The thickness of a film with (100) faces is varied until the calculated surface energy of Al4GaN5 (C2/m) comes within 0.002 J/m² of 3.849 J/m². All runs use PBE in VASP 6.6.1. The admissible settings for a run are limited to 4.2, 8.4, 12.6 and 16.8 Å.

The search begins at 4.2 Å, where the result is 3.756 J/m². The value from the first run was too low, and that run already used an extreme setting. So the search can only go one way. 12.6 Å comes next and gives 3.843 J/m².

The previous step fell short of the target in the correct direction. A run further on, at 16.8 Å, yields 3.848 J/m². This satisfies the tolerance. In total the search comprised three runs.